## Looking for the pressure that gives LiBi (P4/mmm) the wanted mean nearest-neighbour distance

This search looks for the pressure that brings the mean nearest-neighbour distance of LiBi (P4/mmm) to 3.0893 Å (tolerance 0.0050 Å). Calculations use PBEsol in VASP. The available settings are limited to 0, 1, 2 and 4 GPa, and the answer must be sought among these.

We started at 0 GPa and got 3.1371 Å.

With the value too high and knowing that pressure usually brings the atoms closer together, we step over to 2 GPa. That run gives 3.0800 Å.

Since 0 GPa and 2 GPa bracket the target, 1 GPa is next. Result: 3.1061 Å.

So the available settings skip over the target: 1 GPa and 2 GPa are adjacent, their results straddle 3.0893 Å, and both are outside the tolerance. Closest is 2 GPa at 3.0800 Å. Linear interpolation between them suggests about 1.6 GPa.